## A target maximum atomic spin moment among crystals that contain manganese

Here the task is to find, among 11 crystals that contain manganese, a crystal whose maximum atomic spin moment is 4.297 μB, with a tolerance of 0.040 μB. Each candidate is calculated separately with r2SCAN, running the unnamed code. From earlier calculations I already know the volume per atom of each candidate:

```
candidate,volume per atom (Å³)
MnInCu4 (P6_3mc),13.73
MnCd3Se4 (Pmm2),27.86
Ti2MnNiO6 (R3),10.37
MnFe7 (Fm-3m),12.46
Mn2HgIr4Ge (R-3m),14.74
MnCoF6 (R-3),11.82
MnF2 (P4_2/mnm),13.00
MnAlCdAgO4 (I-4),13.55
Mn2Ni3Ir3 (P4mm),12.61
V2MnCdO7 (C2),13.22
Mn3Cd2Re3Ge4 (Cmmm),17.68
```

I rely on a pattern seen earlier for crystals that contain manganese: those with a larger volume per atom mostly show a larger maximum atomic spin moment.

For MnFe7, the first candidate, I find 3.567 μB.

Too low, then. I move to Mn3Cd2Re3Ge4, whose volume per atom is larger at 17.68 Å³, and get 3.606 μB.

The value falls short, so I look for a larger volume per atom and pick MnCd3Se4, at 27.86 Å³. Its result is 4.301 μB.

That is within the tolerance, so this is the crystal I was looking for.